For ScGaIn2N4 (P3m1), the band gap depends on the pressure. This search finds the pressure that gives a band gap of 0.806 eV, within 0.010 eV. The calculations are done with PBEsol in ABINIT. The structures used here come from a prior relaxation with PBE. The available settings are limited to 0, 2.5, 5, 7.5 and 10 GPa.

At 2.5 GPa, the first run gives 0.864 eV. This value is too high. A single run does not show which direction lowers it. A second run is therefore made at 7.5 GPa. It gives 0.971 eV. The linear estimate through the two latest points is -0.2 GPa. Rounded to an available setting, this is 0 GPa. The calculation there gives 0.802 eV. This meets the tolerance. The workflow ends the search.